Among 8 point defects in crystals that contain platinum, a crystal with a substitution energy of 1.29 eV, within 0.07 eV, is sought. Candidates are calculated one after another with r2SCAN, using GPAW 26.7.0.

Earlier calculations provide the distance to the site's neighbours for every candidate. These values are given in the following table.

| candidate | crystal structure | defect | mean distance to neighbours (Å) |
|---|---|---|---|
| PtAs2 | Pa-3 | Pd-doped, cell of 24 atoms | 2.51 |
| PdPtTe2Se2 | Pm | P-doped, cell of 24 atoms | 2.39 |
| PtSnSe4 | Imma | In-doped, cell of 24 atoms | 2.76 |
| ZrTiPt2Si2 | Pmn2_1 | Sn-doped, cell of 24 atoms | 2.76 |
| BaPtSi3 | I4mm | La-doped, cell of 25 atoms | 3.34 |
| PtP2 | Pa-3 | Ni-doped, cell of 24 atoms | 2.33 |
| AlPtMo6 | Pm-3 | Au-doped, cell of 32 atoms | 2.81 |
| YPtBi | half-Heusler | Sb-doped, cell of 24 atoms | 2.84 |

Earlier results for point defects in crystals that contain platinum show that those with a larger distance to the site's neighbours mostly have a lower substitution energy. This guides the choice of candidates.

The first calculation concerns In-doped PtSnSe4. Its substitution energy comes out at 0.21 eV.

This is below the target, so a crystal with a smaller distance to the site's neighbours is taken next. The choice is P-doped PdPtTe2Se2, whose distance to the site's neighbours is 2.39 Å, and it gives 0.48 eV.

To bring the result up, a candidate with a smaller distance to the site's neighbours is needed. The next calculation is for Ni-doped PtP2, with a distance to the site's neighbours of 2.33 Å, and gives 1.28 eV.

This lies within the tolerance, and the crystal is accordingly the one being looked for.